Adjusting the biaxial strain in the (001) plane to set the mean nearest-neighbour distance of VRuO4 (Cmmm)

This search aims to find the biaxial strain in the (001) plane at which VRuO4 (Cmmm) attains a mean nearest-neighbour distance of 1.8927 Å, to within 0.0010 Å, using PBEsol calculations in SIESTA. Because the runs could be performed only at -1, 0, +1 and +2 %, the search for the wanted value is restricted to these settings.

Starting at 0 %, the calculation returns 1.9010 Å. The value so far was too high. Because stretching a crystal usually moves its atoms apart, the next run used −1 %, which gave 1.8923 Å. This lies within the tolerance, so the search ends here.